A search over the biaxial strain in the (0001) plane for a target band gap in CaSb2O6 (P-31m)

Here I looked for the biaxial strain in the (0001) plane that gives CaSb2O6 (P-31m) a band gap of 5.2 eV, allowing a deviation of 0.1 eV. All runs used HSE06@PBE in GPAW 26.7.0. Before these calculations, the structures were relaxed with PBEsol, which is a different method from the one used for the values here. Since the calculations can only be done at -4.5, -3, -1.5 and 0 %, the question really comes down to which of these settings gets closest.

The first run, at 0 %, gives 4.6 eV. Starting at an extreme setting has a useful consequence here: the value was too low, so every remaining candidate lies on the same side. The next run used −1.5 % and returned 4.9 eV.

From the last two runs, a linear estimate gives about −3.0 %. Taking the nearest available setting, −3 %, the result is 5.2 eV. That is close enough to 5.2 eV, so no further runs were needed.